The task is to find, among 11 crystals that contain bromine, a crystal whose band gap is 2.954 eV to within 0.200 eV. I run PBE calculations in Quantum ESPRESSO for one candidate after another.

For each candidate, the formation energy is known from earlier calculations and is given here.

```
candidate,structure,formation energy (eV/atom)
Li6Br3N,C2/m,-1.1385
Ni2BrN,P3m1,0.2412
Li6Br3N,I4/m,-1.1323
Na4BrCl3,I4/mmm,-1.7890
Tl3BrCl2,P-6m2,-0.9983
Cs3La3Si2Br4,Cc,-1.1197
Au4Br2N3Cl,C2,0.8470
SrCaBrCl3,R3m,-2.3720
CsAu2Br3,Cmcm,-0.6674
La2Te2BrCl,P2_1/c,-1.9006
Cs2TeBr6,Fm-3m,-1.2061
```

Among crystals that contain bromine, a higher formation energy mostly goes with a smaller band gap, as earlier results show. This tells me which candidate to try.

1. For CsAu2Br3, the first crystal I calculate, the result is 1.378 eV.
2. That is too low, so I turn to a crystal with a lower formation energy: Cs2TeBr6, whose formation energy is -1.2061 eV/atom. It gives 2.164 eV.
3. A linear estimate based on the last two results points to a formation energy of about -1.7475 eV/atom. With -1.7890 eV/atom, Na4BrCl3 is the closest candidate left. It gives 4.675 eV.

Here the search comes to an end with no crystal found. Everything I have computed, read together with the rule I followed, points to a formation energy between -1.7890 eV/atom and -1.2061 eV/atom. None of the candidates I have left untried lies there. The closest value came from Cs2TeBr6, with 2.164 eV.